Goal: find the biaxial strain in the (001) plane at which the in-plane stress of SiSn (rock salt) reaches −1.2 GPa, within 0.2 GPa. We run MACE-MPA-0 calculations in MACE 0.3.16. The only settings we can calculate are -1.5, -0.75, +0.75 and +1.5 %.

The run at −1.5 % gives −2.7 GPa. So far the value is too low, and more stretching needs more tensile stress. This points to −0.75 % as the next setting. It gives −1.2 GPa. The result falls within the tolerance, and the search ends.